The question is at which pressure the mean nearest-neighbour distance of ScAlIn4N6 (P3m1) reaches 2.058 Å, within 0.003 Å. Calculations with LDA in CP2K answer it. Only the settings 0, 5, 10, 15 and 20 GPa are available for runs.

A first calculation at 20 GPa yields 1.990 Å. The result up to now is too low. The relevant fact is that pressure usually brings the atoms closer together. This points toward 15 GPa. At 15 GPa the value is 2.004 Å. The last two runs define a straight line. It meets the target at about −4.3 GPa. At 0 GPa, the nearest setting, the value is 2.057 Å. With 2.057 Å, the run at 0 GPa lies within the tolerance. The search is complete after three runs.